Finding the strain along [001] under uniaxial stress that gives Al2SiO5 (P-1) the wanted transverse strain

The question addressed here is at which strain along [001] under uniaxial stress the transverse strain of Al2SiO5 (P-1) reaches -0.9 %, within 0.1 %, and calculations with LAMMPS 22 Jul 2025 at the rigid-ion Morse level are used to answer it. Calculations are available only at -3, -1.5, +1.5 and +3 %, so the answer has to be drawn from these settings.

Starting at +1.5 %, one obtains -0.5 %. The result so far was too high, and since a crystal that is stretched in one direction usually shrinks across it, the next run used +3 %, which gave -0.9 %. This value is within the tolerance of the target, so no further runs were needed, and the search was complete after two runs.